Among 13 crystals of four elements, the one with a volume per atom of 17.191 Å³, within 0.700 Å³, is sought. The volume per atom is calculated with rVV10 in the unnamed plane-wave code for one candidate at a time. The following table gives the known mean atomic mass of every candidate.

```
candidate,structure,mean atomic mass (u)
PtGe4Te4S,Cm,103
H3C8N2O2,P2_1,11
Ta2Mo2Te7Se,Pm,127
TiSnPb2S6,Fm-3m,77
SnBiSbSe4,R3m,109
Sr2NbBiO6,Pmm2,57
CrW2MoO12,Cm,44
WMo3SeS7,Cm,65
VCr2Te4Se2,C2/m,91
TiPtSe2S2,P2/m,78
MgTiSnTe4,R3m,100
Fe2P2Se3S3,Cm,51
VGe2BiS5,P3m1,63
```

Earlier results for crystals of four elements show that those with a higher mean atomic mass mostly have a larger volume per atom. This is used to guide the choice of candidates. The search starts with WMo3SeS7, which gives 18.913 Å³. This result is above the target, so a crystal with a lower mean atomic mass is taken next: Sr2NbBiO6, whose mean atomic mass is 57 u. It gives 17.136 Å³. The target is thereby met within the tolerance, and this crystal is taken as the one looked for.